This section determines, by r2SCAN calculations in the unnamed plane-wave code, the biaxial strain in the (0001) plane that brings the in-plane stress of Te (P3_121) to 0.28 GPa with a tolerance of 0.03 GPa. Calculations can be run only at the following settings: -2, -1, +1 and +2 %.

Starting at −2 % yields −0.37 GPa.
It is known that more stretching needs more tensile stress. With the present value too low, the search therefore moves to −1 %, which returns −0.17 GPa.
On a linear estimate from the two most recent runs, the target lies near +1.3 %. A run at +1 %, the nearest available setting, gives 0.15 GPa.
The last two points, joined by a straight line, meet the target at around +1.8 %. Taking the nearest available setting, +2 %, the result is 0.28 GPa.
With this the target of 0.28 GPa is met to within tolerance, and no further runs are needed.